A target volume per atom among crystals that contain rhodium

Among 12 crystals that contain rhodium, we search for one whose volume per atom is 13.8 Å³ within 0.2 Å³. The candidates are calculated one by one with PBE+U, using VASP. Each candidate's mean atomic mass is already available and is shown in the table.

| candidate | structure | mean atomic mass (u) |
|---|---|---|
| Ba3CrRhO6 | R-3c | 60.26 |
| GdNi8Rh2Si2 | P4/nmm | 68.37 |
| SrCo3Rh4O12 | Im-3 | 43.40 |
| Gd2Rh9B6 | P6/mmm | 76.80 |
| Eu2Rh6Ir6P7 | P-3 | 109.12 |
| Ba2VRhO6 | Fm-3m | 52.45 |
| Gd2Zn2CuRh | Pnma | 101.95 |
| TlCoRhF6 | P4_2nm | 53.36 |
| Gd3Rh9Si2Sn3 | P-62m | 106.48 |
| V2Rh4O9 | Pbam | 43.83 |
| GdRh6Si4 | P-6m2 | 80.64 |
| Sr3CoRhO6 | C2/c | 47.34 |

Among crystals that contain rhodium, a higher mean atomic mass mostly goes with a larger volume per atom, according to earlier results. This guided which candidate to try next.

For Eu2Rh6Ir6P7, the first candidate, the calculated volume per atom is 15.0 Å³. Too high, so we move to a lower mean atomic mass. The candidate Gd2Zn2CuRh has 101.95 u and gives 19.5 Å³. With Gd2Zn2CuRh the value went the wrong way, contrary to the rule of thumb. This shows that the mean atomic mass alone does not decide the result, and the search goes on. Since the value is too high, the next choice is V2Rh4O9, with a lower mean atomic mass of 43.83 u. Its result is 11.9 Å³. A straight-line estimate through the latest two results gives a mean atomic mass of about 58.36 u. Of the candidates not yet calculated, Ba3CrRhO6 lies nearest, at 60.26 u, and yields 15.3 Å³. The next candidate is chosen with a straight line through the last two results, which meets the target at a mean atomic mass of about 53.01 u. This is closest to TlCoRhF6 (53.36 u), which gives 15.3 Å³. To bring the value down, we take Sr3CoRhO6, which has a lower mean atomic mass (47.34 u). This gives 13.8 Å³. This crystal is the one the search was after. Finding it took six runs in total.